### Search among crystals that contain silicon for a given mean nearest-neighbour distance

The question here is which of 10 crystals that contain silicon has a mean nearest-neighbour distance of 2.5110 Å, within 0.0200 Å. I calculated the mean nearest-neighbour distance for one candidate at a time with GFN1-xTB in tblite.

The following table gives the known mean atomic mass for every candidate.

```
candidate         mean atomic mass (u)
Si5GeC6 (P31m)                   23.76
Si4GeSnN8 (R3m)                  29.70
Si3Ge5Sn2 (R3m)                  68.48
GeSiC2 (C2/m)                    31.18
Si4PbC5 (P3m1)                   37.96
SiGe2 (P-3m1)                    57.78
Si5Ge3 (C2/c)                    44.79
Si4Ge7Sn5 (P3m1)                 75.89
TiSi3C4 (R3m)                    22.52
SiGe4Sn (P3m1)                   72.89
```

The choice was guided by earlier results for crystals that contain silicon, in which a higher mean atomic mass mostly came with a larger mean nearest-neighbour distance. A first calculation for Si4PbC5 gave 1.9415 Å. To bring the value up, I chose SiGe4Sn, whose mean atomic mass is higher at 72.89 u. Its result was 2.4886 Å. A straight line through the last two results put the target at a mean atomic mass of about 74.32 u. Of the remaining candidates, Si4Ge7Sn5 came nearest (75.89 u) and gave 2.5105 Å. This crystal is the one that was sought, and the search ended after three runs.